The search covers 10 crystals of space group Fmm2 and seeks a mean nearest-neighbour distance of 1.51 Å, within 0.03 Å. Each step is one r2SCAN+rVV10 calculation in the unnamed code. For all candidates, the mean atomic mass is already available:

| candidate | mean atomic mass (u) |
|---|---|
| BAs | 42.87 |
| GaB2N3 | 22.23 |
| InB2As3 | 60.20 |
| MnCrAl2Cl4O4 | 30.56 |
| CdCu2SnTe2S2 | 84.69 |
| InB2N3 | 29.74 |
| AlGa2N3 | 34.74 |
| BP | 20.89 |
| AlB2N3 | 15.10 |
| Zr2TiSnN4Cl4 | 45.57 |

Guide: among crystals of space group Fmm2, earlier results link a higher mean atomic mass with a larger mean nearest-neighbour distance in most cases.

The search starts with AlGa2N3, which gives 1.82 Å. Too high, so next a crystal with a lower mean atomic mass: AlB2N3, at 15.10 u. It gives 1.51 Å. This is the crystal sought, and the search stops here after two runs.